### Choosing the biaxial strain in the (001) plane that gives FeN (zinc blende) a target maximum zone-centre phonon frequency without LO shift

The aim is to find the biaxial strain in the (001) plane at which the maximum zone-centre phonon frequency without LO shift of FeN (zinc blende) reaches 659.1 cm⁻¹ within 1.0 cm⁻¹. Each run uses PBEsol in VASP. Only the settings -2.4, -1.2, 0, +1.2 and +2.4 % are available for calculation.

At -2.4 %, the first run yields 675.9 cm⁻¹. A value that is too high at the end of the range leaves only one direction open. This was the case for the first run. The next run used -1.2 %. The calculation gave 669.8 cm⁻¹. The last two runs, joined by a straight line, point to about +0.9 %. The closest available setting, +1.2 %, gives 658.5 cm⁻¹. The deviation from 659.1 cm⁻¹ is within the tolerance. In total, the search took three runs.